**Finding the share of P replaced by As at which AlP (wurtzite) reaches a given bulk modulus**

The aim was to find the share of P replaced by As at which the bulk modulus of AlP (wurtzite) reached 72.3 GPa, within 0.8 GPa. Calculations with PBE in GPAW were used to answer this. The workflow allowed runs at 0, 33.3, 66.7, 83.3 and 100 % and at no other settings.

At 83.3 %, the first run gave 69.8 GPa.
The value was below the target. Since one run gave no direction, a second run followed at 100 %, giving 67.4 GPa.
A straight line through the last two runs reached the target at about 66 %. The nearest setting available was 66.7 %, which gave 72.3 GPa.
The tolerance was met at this point, and the search ended.